### Exercise: the density of Sc5AlIn2N8 (P2) as a function of the biaxial strain in the (001) plane

Suppose we need Sc5AlIn2N8 (P2) with a density of 5.549 g/cm³, within 0.008 g/cm³. Which biaxial strain in the (001) plane achieves this? Calculations with SevenNet-0 in SevenNet will tell. Calculations are available only at the following settings: -2.25, -1.5, -0.75 and 0 %.

To start, we try 0 %, which gives 5.377 g/cm³. The value so far is too low. Because stretching a crystal usually lowers its density, the next setting should lie on the side this indicates, so we try -0.75 %. It gives 5.431 g/cm³. Drawing a straight line through the last two points gives an estimate of about -2.39 %. We run the nearest setting, -2.25 %, and get 5.545 g/cm³. With this result inside the tolerance, the search ends after three runs.

Gathered in one place, the runs of this exercise are listed below in the sequence in which they were made.

```
strain (%)	density (g/cm³)
0	5.377
-0.75	5.431
-2.25	5.545
```